Finding the biaxial strain in the (010) plane that gives SrTaNb2C6 (Cm) a chosen density

Using PBE in the unnamed plane-wave code, I searched for the biaxial strain in the (010) plane at which SrTaNb2C6 (Cm) has a density of 7.13 g/cm³, with a tolerance of 0.01 g/cm³. Because the available runs cover just -3.6, -2.4, -1.2 and 0 %, the question can only be answered to the resolution of these settings.

Starting at 0 % gives a value of 6.88 g/cm³. It is known that stretching a crystal usually lowers its density. As the result up to this point was too low, this pointed towards -2.4 %, which gave 7.05 g/cm³. A straight line through the last two runs reaches the target at about -3.5 %. The nearest available setting is -3.6 %, which gives 7.13 g/cm³. This lies close enough to the target of 7.13 g/cm³, and the search was therefore stopped after three runs.